Finding the right biaxial strain in the (0001) plane for a chosen band gap in GaN (wurtzite)

At which biaxial strain in the (0001) plane does the band gap of GaN (wurtzite) reach 1.65 eV, to within 0.01 eV? Calculations with PBE in SIESTA 5.4.2 can answer that. Runs are possible at -1.5, -0.75, 0, +0.75 and +1.5 %, and at no other settings.

The first run, at 0 %, gives 1.69 eV. With the value too high and no direction yet known, the next calculation goes to -0.75 %. It returns 1.73 eV.

Going by a straight line through the last two runs, the target should be near +0.75 %. The nearest setting, +0.75 %, produces 1.62 eV. No available setting hits the target. Between the neighbouring settings 0 % and +0.75 %, the results bracket 1.65 eV without either being close enough. Of the pair, +0.75 % comes nearest, at 1.62 eV. Drawing a straight line between the two results suggests the target would be met at about +0.43 %.